## Which pressure gives Ta2Al3C4 (P6_3/mmc) the right volume per atom

We want to find the pressure at which Ta2Al3C4 (P6_3/mmc) has a volume per atom of 11.317 Å³, give or take 0.030 Å³. To get there, we run PET-OMat-S in UPET. We can only run it at 0, 2.5, 5, 7.5 and 10 GPa, so those are the settings to pick from.

Our first run is at 7.5 GPa, and it comes out at 10.927 Å³. We know that pressure lowers the volume per atom. With the current value too low, the sensible next step is 5 GPa, and that gives 11.047 Å³. From a straight line through the last two runs, the target should be around -0.6 GPa. We run at 0 GPa, the nearest available setting, and get 11.319 Å³. That's within the tolerance of the target, so we can stop here.

Here is the whole sequence of runs, first to last.

```
pressure (GPa)  volume per atom (Å³)
7.5                           10.927
5                             11.047
0                             11.319
```